We want to find the pressure at which the band gap of K2NaBiF6 (P4/mmm) comes to 3.35 eV, to within 0.01 eV, using rev-vdW-DF2 calculations in CP2K. The crystal structures were relaxed beforehand with PBEsol, a different method from the one used for these values. Only the settings 0, 1.5, 3 and 6 GPa are available for runs.

At 0 GPa, the starting point, the result is 3.39 eV. The first run already used the setting at the end of the range, and its value came out too high. Only settings on one side remain, so the next run used 1.5 GPa, which gave 3.34 eV. This lies close enough to the target value of 3.35 eV, so no further runs are needed.